The minimum direct gap of WPCl (single layer) is to be brought to 0.811 eV, within 0.010 eV, by choosing the biaxial strain in its plane. PBE calculations in FLEUR are used. Structure relaxation was done earlier, with PBEsol. Runs can be made at 0, +1, +2 and +4 % only.

The search starts at 0 %. This gives 0.876 eV. A result that is too high at an extreme setting leaves settings on one side only. The search therefore continued with +2 %. This run gave 0.775 eV. By a linear estimate, the target lies at about +1.3 %. The run is made at +1 %, the nearest possible setting. It yields 0.833 eV. Between the neighbouring settings +1 % and +2 %, the result crosses the target of 0.811 eV. Both results remain outside the tolerance. Of the two, +1 % comes closest, with 0.833 eV. By a straight line, the target would be reached at about +1.4 %.